Finding the biaxial strain in the (010) plane that gives SrCu2N2 (P2/m) the wanted density

We want to find the biaxial strain in the (010) plane at which SrCu2N2 (P2/m) has a density of 5.486 g/cm³, within 0.010 g/cm³. The runs are done with PBE in SIESTA 5.4.2. Keep in mind that calculations are available only at -1.5, -0.75, 0, +0.75 and +1.5 %, so the answer has to be one of these settings.

Starting at 0 %, we find 5.606 g/cm³. So far the result is too high. Recall that stretching a crystal usually lowers its density. Following that, we try +0.75 % next and obtain 5.547 g/cm³. From the last two runs, a linear estimate gives roughly +1.53 %. The closest available choice is +1.5 %, where we find 5.487 g/cm³. That is within the tolerance, which ends the search after three runs.